The question is which of 11 crystals of space group P4/nmm has a density of 5.52 g/cm³, within 0.20 g/cm³. The density is calculated with CHGNet 0.3.0 in the chgnet package, one candidate at a time. The candidates are listed below together with their known mean atomic mass.

| candidate | mean atomic mass (u) |
|---|---|
| ZrPbN2 | 82 |
| Pb2TeS | 144 |
| HfPbN2 | 103 |
| TiPbN2 | 71 |
| TaVO5 | 45 |
| SrMnSn | 87 |
| LaNiBN | 56 |
| LaZnPO | 63 |
| MoO3 | 36 |
| NbW | 138 |
| LaCoPO | 61 |

Within crystals of space group P4/nmm, previous results suggest that a higher mean atomic mass usually comes with a higher density, so the mean atomic mass serves as a guide.

1. The calculation for TiPbN2, the first candidate, yields a density of 7.96 g/cm³.
2. To bring the result down, a crystal with a lower mean atomic mass is needed, and MoO3, with a mean atomic mass of 36 u, gives 3.99 g/cm³.
3. Following a straight line through the last two results, the target should lie at a mean atomic mass of about 49 u. The nearest candidate still available is TaVO5, with 45 u, and it gives 5.37 g/cm³.

This result lies within the tolerance, and the crystal is the one sought.